Using PBEsol in the unnamed plane-wave code, we look for the biaxial strain in the plane normal to [111] that gives KF (rock salt) a volume per atom of 18.67 Å³, within 0.03 Å³. Calculations are available only at the following settings: -2.08, -1.25, -0.83, -0.42, 0, +0.42, +1.25, +1.67, +2.08 and +2.5 %.

We begin at -2.08 % and obtain 18.25 Å³. The value so far is too low. Since stretching a crystal usually gives it more volume, the next setting lies on the side that corrects this, and it is +0.42 %. It gives 18.76 Å³.

A straight line through the last two points meets the target at about -0.02 %. The nearest available setting, 0 %, yields 18.68 Å³. That is within the tolerance, and the search stops here.